Finding a match for a given band gap in crystals of three elements

There are 12 crystals of three elements. We need one with a band gap of 5.456 eV within 0.200 eV. Each candidate is run separately with PBEsol+D3(BJ) in SIESTA. Before these calculations, the structures were relaxed with r2SCAN. The table lists the known mean atomic mass of each candidate.

| candidate | structure | mean atomic mass (u) |
|---|---|---|
| In6As5N | P31m | 89.79 |
| La2AsN | P4/mmm | 91.69 |
| In5As4P | Cm | 90.48 |
| Si3As3N | P6_3/m | 46.15 |
| KInTe2 | I4/mcm | 102.28 |
| MgSiO3 | R3c | 20.08 |
| GaInS3 | R3c | 56.14 |
| Si7PbC8 | F-43m | 31.24 |
| Mg2TeSe | I-42d | 63.80 |
| Ba2Sb2O5 | P2_1/c | 66.46 |
| CsAsF6 | R-3 | 40.23 |
| Si7SnC8 | F-43m | 25.71 |

For crystals of three elements, earlier results show a trend: those with a higher mean atomic mass mostly have a smaller band gap. The search uses this.

Run 1 is Mg2TeSe. The band gap comes out at 2.354 eV. Too low. We choose Si7SnC8, with a lower mean atomic mass of 25.71 u. It gives 1.327 eV. The run on Si7SnC8 did not follow the mean atomic mass trend. The result moved away from the target. The search goes on. Since the result lies below the target, the next candidate should have a lower mean atomic mass. This is MgSiO3, with 20.08 u, and its calculation gives 5.441 eV. That matches the target of 5.456 eV. This is the crystal sought.